Calculations with PBEsol in VASP 6.6.1 locate the share of N replaced by P at which the lattice parameter a of MgBe2N2 (P-3m1) comes to 3.33 Å, accepting a deviation of 0.03 Å. We compute this quantity only at 0, 50, 75 and 100 %.

A first calculation at 75 % gives 3.49 Å. This is too high, and a single run does not show which way to go, so we add a second run at 0 %, which gives 2.94 Å. From a linear estimate, the target lies at about 53 %. The nearest setting we can use is 50 %, and it yields 3.31 Å. This run satisfies the tolerance and completes the search.